Band gap of KLaTi2O6 (Amm2) as a function of biaxial strain in the (001) plane

A target band gap of 2.150 eV, with a tolerance of 0.010 eV, is set for KLaTi2O6 (Amm2). The required biaxial strain in the (001) plane is located by calculations with PBE in VASP 6.6.1. Calculations can be carried out at -1.5, -0.75, 0, +0.75 and +1.5 % and at no other settings.

A first run is made at −1.5 % and gives 1.959 eV. −0.75 % was chosen next and gave 2.033 eV. It was selected because the first run, made at an extreme setting, gave a value that was too low, which leaves only the settings on one side. A straight-line estimate through the last two points gives about +0.44 %. The nearest available setting is +0.75 %, and it yields 2.184 eV. The results at −0.75 % and +0.75 % bracket the target. A run at 0 % is therefore made and yields 2.110 eV. 2.150 eV is bracketed by the results for 0 % and +0.75 %, two neighbouring settings, but neither result is within the tolerance, so no setting is found. The nearest result, 2.184 eV, was obtained for +0.75 %. Interpolation along a straight line between the two gives about +0.41 %.